**Screening crystals that contain chlorine for a target minimum direct gap**

Which of 8 crystals that contain chlorine has a minimum direct gap of 2.9 eV, within 0.1 eV? To answer this, the minimum direct gap of one candidate after another is calculated with TPSS in VASP.

For each candidate, the formation energy has been computed before. The following table lists these values.

| candidate | structure | formation energy (eV/atom) |
|---|---|---|
| CsRbAgBiCl6 | F-43m | -1.35 |
| NaLiCl2 | P4/mmm | -1.82 |
| CsRbAgSbCl6 | F-43m | -1.29 |
| BaSrCl4 | P4/mmm | -2.59 |
| CsRbAgAsCl6 | F-43m | -1.20 |
| K2PtCl6 | Fm-3m | -1.23 |
| Cs3SbAsCl9 | P3m1 | -1.41 |
| Li6NCl3 | P-3m1 | -1.29 |

In earlier results for crystals that contain chlorine, candidates with a higher formation energy have mostly had a smaller minimum direct gap. This is used here to narrow the choice.

The first calculation, for CsRbAgAsCl6, yields a minimum direct gap of 2.4 eV. To raise the value toward the target, we move to a lower formation energy with CsRbAgBiCl6, whose formation energy is -1.35 eV/atom. Its result is 2.9 eV. This crystal is therefore the one that was looked for, and the search ends here.